The task: find the strain along [11-20] under uniaxial stress at which LaH2F (P6/mmm) has a transverse strain of 0.326 %, within 0.030 %. We use PBE in SIESTA for each run. Keep the available settings in mind. They are -2, -1, +1 and +2 %, and nothing in between.

First run: at +1 %, we get -0.138 %.

With the value too low, we look to what we know: a crystal that is stretched in one direction usually shrinks across it. This points to -1 %, which gives 0.150 %.

A straight line through the last two points meets the target at roughly -2.2 %. So we try -2 % next. The result is 0.310 %.

Good, that is within the tolerance. No more runs are needed.